This record follows a search for the thickness of a film with (110) faces that brings the mean nearest-neighbour distance of MoSi2 (I4/mmm) to 2.5414 Å, within 0.0006 Å. All runs used PET-MAD-S 1.6 in UPET 0.3.1. Calculations are available only at the following settings: 6.8, 9, 11.3 and 13.5 Å.

We start at 11.3 Å, which gives 2.5387 Å. That is too low, and one run alone does not show which way to go, so a second run is made at 9 Å. It gives 2.5306 Å. Wrong direction. The next run is on the other side, at 13.5 Å, and gives 2.5418 Å. With this result the target of 2.5414 Å is met, and the search ends.

The runs described so far are summarised below, in the order in which they were made.

\begin{tabular}{lr}
\hline
thickness (Å) & mean nearest-neighbour distance (Å) \\
\hline
11.3 & 2.5387 \\
9 & 2.5306 \\
13.5 & 2.5418 \\
\hline
\end{tabular}